We look for a volume per atom of 7.529 Å³, within 0.800 Å³, among 13 crystals of two elements. Each candidate is calculated in turn with PBEsol+D3 in SIESTA. The table below gives the known mean atomic mass of each candidate.

<table>
<tr><th>candidate</th><th>structure</th><th>mean atomic mass (u)</th></tr>
<tr><td>SiS2</td><td>Ibam</td><td>31</td></tr>
<tr><td>Si5C3</td><td>P-43m</td><td>22</td></tr>
<tr><td>LiO</td><td>P-62m</td><td>11</td></tr>
<tr><td>ZnO</td><td>wurtzite</td><td>41</td></tr>
<tr><td>Li2S</td><td>antifluorite</td><td>15</td></tr>
<tr><td>RbCl</td><td>CsCl type</td><td>60</td></tr>
<tr><td>SiO2</td><td>fluorite</td><td>20</td></tr>
<tr><td>NaCl</td><td>rock salt</td><td>29</td></tr>
<tr><td>SiC</td><td>wurtzite</td><td>20</td></tr>
<tr><td>La2O3</td><td>P-3m1</td><td>65</td></tr>
<tr><td>ZnS</td><td>wurtzite</td><td>49</td></tr>
<tr><td>BiSe</td><td>P-3m1</td><td>144</td></tr>
<tr><td>MgS</td><td>rock salt</td><td>28</td></tr>
</table>

The choice is guided by a trend seen earlier for crystals of two elements. Those with a higher mean atomic mass mostly show a larger volume per atom. Candidate 1 is Si5C3. The calculation gives 12.550 Å³. That is above the target, so the next candidate has a lower mean atomic mass: LiO, at 11 u. It gives 7.926 Å³. This crystal is the one that was looked for, so the search stops here.